For Mo (bcc), we look for the biaxial strain in the (111) plane giving a mean nearest-neighbour distance of 2.716 Å, accepting results within 0.002 Å. The calculations use r2SCAN in VASP. The permitted settings are fixed at -2.25, -1.5, -0.75 and 0 %, and no other values can be requested.

The first run, at 0 %, gives 2.731 Å. Because stretching a crystal usually moves its atoms apart and the current value is too high, the workflow selects -0.75 % as the next setting. It returns 2.715 Å. This lies within the tolerance, so the search ends. By interpolation, the setting giving exactly 2.716 Å is about -0.703 %.